Finding the shear strain between [0001] and [11-20] at which B6As (R-3m) reaches a given band gap

In this example, the shear strain between [0001] and [11-20] is sought at which the band gap of B6As (R-3m) reaches 2.62 eV, within 0.01 eV. The question is answered by calculations with PBEsol+D3(BJ) in GPAW 26.7.0. A different method, PBEsol, had been used to relax the crystal structures before these calculations were made. For this question, the settings at which runs can be carried out are 0, +0.75, +1.5 and +2.25 %, and no others.

The first run is made at +0.75 %, and a value of 2.56 eV is obtained. Since the value is too low and the right direction is not yet known, a second run is made at +1.5 %. This gives 2.49 eV. If a straight line is drawn through the last two results, the target is reached at about +0.11 %. The run is made at the nearest available setting, 0 %, and gives 2.62 eV. The required accuracy has been reached, and the search is finished with three runs.